### In search of the right biaxial strain in the (110) plane: the volume per atom of ZnS (zinc blende)

At which biaxial strain in the (110) plane does the volume per atom of ZnS (zinc blende) come to 19.57 Å³, within 0.04 Å³? I tried to answer this with PBEsol calculations in SIESTA. Only the following settings could be computed: -2, -1, 0, +1 and +2 %.

At 0 %, the result is 19.12 Å³. So far the value was too low. It is well established that stretching a crystal usually gives it more volume, so the next setting to try was +1 %, and it gave 19.34 Å³. A straight line through the last two runs reaches the target at about +2.0 %. The nearest setting available is +2 %, and it gives 19.56 Å³. This falls within the tolerance, and I stopped there.

The table below lists every run I have just described, in the order in which I carried them out.

```json
[
  {"strain (%)": 0, "volume per atom (Å³)": 19.12},
  {"strain (%)": 1, "volume per atom (Å³)": 19.34},
  {"strain (%)": 2, "volume per atom (Å³)": 19.56}
]
```